We want to find the biaxial strain in the (0001) plane at which the mean nearest-neighbour distance of Zn3CdSe2S2 (P3m1) reaches 2.439 Å, within 0.002 Å. To answer this, we run PBE calculations in VASP 6.6.1. We are restricted here to a fixed set of settings, namely -3.6, -2.4, -1.2 and 0 %.

A first run at -1.2 % gives a value of 2.432 Å.

We know that stretching a crystal usually moves its atoms apart. With the current value too low, this points to 0 % as the next setting, and the run there gives 2.443 Å. Between -1.2 % and 0 % there is no further setting to try, and the target of 2.439 Å sits between their results without either one being close enough. We therefore report 0 %, whose result of 2.443 Å is the closer one. If the value changed linearly between the two, the target would be reached at about -0.4 %.